Selecting from crystals of space group P-6m2 by maximum atomic spin moment

Using LDA in CP2K 2026.2, we calculate the maximum atomic spin moment of 13 crystals of space group P-6m2 one at a time until we find one that reaches 2.30 μB within 0.10 μB. The geometries entering these calculations come from a prior relaxation with PBEsol. Earlier calculations provide the density of states near the Fermi level for each of the candidates, and we collect these values in the table that follows.

```
candidate,DOS within 0.2 eV of the Fermi level (states/eV per atom)
Fe3Ge2,0.718
Cr4AlSnC2,0.939
Co3Si2,0.940
GaIn2FeTe6,0.871
Cr4AlPbC2,0.927
Co4GeSn,1.318
ZnCr4SnC2,0.878
La2FeP2Se,0.635
TiIn2CoN4,0.302
La2CoP2Se,1.015
VTl2CS,0.607
Cr2SbTe,0.589
Co3Ge2,1.036
```

Since earlier results for crystals of space group P-6m2 mostly pair a higher density of states near the Fermi level with a smaller maximum atomic spin moment, we can use the density of states near the Fermi level to steer the search among these candidates.

We start with La2CoP2Se, whose maximum atomic spin moment comes out as 2.19 μB. As the last result is too low, we pick Cr4AlSnC2, whose density of states near the Fermi level of 0.939 states/eV per atom is lower, and find 0.68 μB. Contrary to the rule of thumb, Cr4AlSnC2 took us further from the target, which shows that the density of states near the Fermi level does not decide everything. The search goes on. To raise the result, a candidate with a lower density of states near the Fermi level is selected: Cr2SbTe (0.589 states/eV per atom), giving 3.31 μB. The straight line through the two most recent results reaches the target at a density of states near the Fermi level of about 0.723 states/eV per atom. Choosing the nearest remaining crystal, Fe3Ge2 with 0.718 states/eV per atom, we find 2.26 μB. The result lies close enough to the target of 2.30 μB, and this crystal is therefore the one sought.